Calculations with PBE in Quantum ESPRESSO, one candidate at a time, look for a band gap of 1.33 eV within 0.20 eV among 12 crystals that contain germanium. The structures used had been relaxed with LDA.

Known mean atomic mass of each candidate:

```json
[
  {"candidate": "Si4Ge2SnC3 (R3m)", "mean atomic mass (u)": 41},
  {"candidate": "InGeBiS4 (I-4m2)", "mean atomic mass (u)": 75},
  {"candidate": "LaNbGe2O8 (I-4m2)", "mean atomic mass (u)": 42},
  {"candidate": "SiGeO4 (C2)", "mean atomic mass (u)": 27},
  {"candidate": "Ge9Sn (R3m)", "mean atomic mass (u)": 77},
  {"candidate": "Hf2Ni2SiGe (Pmn2_1)", "mean atomic mass (u)": 96},
  {"candidate": "SiGeN2O (Cm)", "mean atomic mass (u)": 29},
  {"candidate": "Sc2GeTe2Se2 (Imm2)", "mean atomic mass (u)": 82},
  {"candidate": "GeSnO4 (Pmn2_1)", "mean atomic mass (u)": 43},
  {"candidate": "HfSi4GeN8 (R3m)", "mean atomic mass (u)": 34},
  {"candidate": "GeSe2 (Fdd2)", "mean atomic mass (u)": 77},
  {"candidate": "LaNbSiGeO8 (I-4m2)", "mean atomic mass (u)": 38}
]
```

The search is guided by earlier results for crystals that contain germanium: where the mean atomic mass is higher, the band gap is mostly smaller. First candidate: Hf2Ni2SiGe, 0.00 eV. Since the target is undershot, the next candidate is InGeBiS4, whose mean atomic mass is lower at 75 u, and it returns 0.00 eV. Since the result falls short, the next pick has a lower mean atomic mass: GeSnO4 at 43 u, yielding 1.35 eV. This crystal is the one looked for, and the search ends here.